The aim is to find the pressure for which K5ICl4 (R-3m) has a lattice parameter c of 53.666 Å, with a tolerance of 0.200 Å. Each run is a calculation with PBEsol in Quantum ESPRESSO. Calculations are available only at the following settings: 0, 1, 2 and 4 GPa.

The first run, at 0 GPa, gives 55.373 Å. Given that the value is too high and that pressure usually shortens the lattice parameters, the appropriate next setting is 1 GPa. It yields 54.420 Å.

A straight line through the last two runs reaches the target at about 1.8 GPa. The nearest setting available is 2 GPa, which gives 53.636 Å. Since this is within the tolerance, the search is complete.

For reference, all of these runs are collected in the following table, in the order they were carried out.

| pressure (GPa) | c (Å) |
|---|---|
| 0 | 55.373 |
| 1 | 54.420 |
| 2 | 53.636 |